Using LDA in SIESTA, we search for the thickness of a film with (10-10) faces that gives InTe (NiAs type) a work function of 4.817 eV, within 0.004 eV. The calculations used crystal structures that had been relaxed beforehand with PBE. At settings other than 3.7, 7.5, 11.2 and 15 Å, no runs could be done.

The first run, at 7.5 Å, gives 4.806 eV. The value is too low. Since a single run does not show the direction, a second run follows at 3.7 Å, giving 4.345 eV. The direction was wrong. A run on the other side, at 11.2 Å, gives 4.817 eV. This meets the target within the tolerance, which ended the search.